The aim is to find which of 10 films that contain gallium has an ionisation energy of 7.1 eV, within 0.1 eV. The ionisation energy is calculated with PBE in GPAW 26.7.0, one candidate at a time. The atomic positions and cell shapes were optimized in advance with another method, PBEsol.

The following table summarizes the band gap of the candidates, as obtained in earlier calculations.

| candidate | crystal structure | film | band gap (eV) |
|---|---|---|---|
| GaIn2P3(100) | I-4m2 | 4.0 Å | 1.6 |
| Ga3SbAs2(100) | I-4m2 | 8.2 Å | 0.7 |
| Ga2In2SbAsP2(11-20) | – | 8 Å, Sb at the surface | 1.3 |
| YGaO3(001) | C2/m | 12.0 Å | 1.9 |
| Al2GaInN4(010) | – | 12 Å, Ga at the surface | 1.4 |
| Al2Ga4Sb3As3(010) | Cm | 18.8 Å | 0.3 |
| GaInAsP(010) | Cm | 8.1 Å | 1.2 |
| AlGa2In3P6(100) | C2 | 6.0 Å | 0.7 |
| AlGaSbAs(11-20) | P3m1 | 6.3 Å | 0.5 |
| AlGaO3(100) | C2/m | 17.7 Å | 3.3 |

Earlier results for films that contain gallium show that those with a larger band gap mostly have a higher ionisation energy. This guides the choice of candidates.

1. The first candidate is YGaO3(001), whose ionisation energy comes out as 6.5 eV.
2. Since the result is below the target, a crystal with a larger band gap is chosen next. This is AlGaO3(100), whose band gap is 3.3 eV, and its result is 7.0 eV.

For AlGaO3(100), the result of 7.0 eV agrees with 7.1 eV within the tolerance, completing the search after two runs.